## Finding the pressure that gives Na2O (antifluorite) a target band gap

You vary the pressure for Na2O (antifluorite) until its band gap comes to 2.291 eV within 0.040 eV. The calculations run in Quantum ESPRESSO 7.5 with PBEsol. Only the settings 0, 5, 10 and 15 GPa are available for runs.

The first run, at 15 GPa, gives 2.772 eV.
The first value is too high, and the setting behind it already lies at the edge of the range. The remaining candidates all lie on one side, and 10 GPa comes next. It yields 2.544 eV.
The last two runs, joined by a straight line, suggest about 4.5 GPa. The closest available choice is 5 GPa, and it yields 2.277 eV.
With this result the search is complete.